The effective electron mass of crystals of three elements and the search for a specified value

The question addressed is which of 11 crystals of three elements reaches an effective electron mass of 0.35 mₑ, within 0.01 mₑ. The effective electron mass is obtained candidate by candidate from r2SCAN+D3(BJ) calculations in GPAW 26.7.0. The calculations were performed on structures that had been relaxed with PBEsol beforehand. The candidates and their minimum direct gap, as known from earlier calculations, are given in the table below.

| candidate | minimum direct gap (eV) |
|---|---|
| AlBN2 (Pmc2_1) | 5.22 |
| In3AsP2 (Imm2) | 0.73 |
| CuAg2Br3 (P-3m1) | 0.74 |
| GaAgTe2 (I-42d) | 0.75 |
| CaBe2P2 (P-3m1) | 1.75 |
| AlIn3O6 (Cm) | 1.89 |
| ZnCd3S4 (P-4m2) | 1.73 |
| AlGa3O6 (Cm) | 3.48 |
| Cs2RbI3 (I4/mmm) | 4.54 |
| ZnHgSe2 (P3m1) | 0.36 |
| Al2SbAs (P3m1) | 0.78 |

Among crystals of three elements, a larger minimum direct gap has in earlier results mostly gone with a larger effective electron mass, and the selection is guided accordingly.

The first candidate is ZnCd3S4, with a calculated effective electron mass of 0.17 mₑ. This is too low, so a crystal with a larger minimum direct gap is taken next. The choice is Cs2RbI3, with a minimum direct gap of 4.54 eV, and it gives 0.35 mₑ. This result matches the target within the tolerance, so the crystal is the one being looked for. The search required two runs.